This search looks for the strain along [110] under uniaxial stress that gives TiAl3 (Cu3Au type) a volume per atom of 15.171 Å³, within 0.010 Å³. All runs use mBEEF in VASP. Runs can only be done at the following settings: -3, -2, -1 and 0 %.

We start at -1 % and get 15.270 Å³. Given that stretching a crystal usually gives it more volume, and with the last value too high, the search moves on to -2 %. That run gives 15.172 Å³. This is close enough to the target of 15.171 Å³, which ends the search after two runs.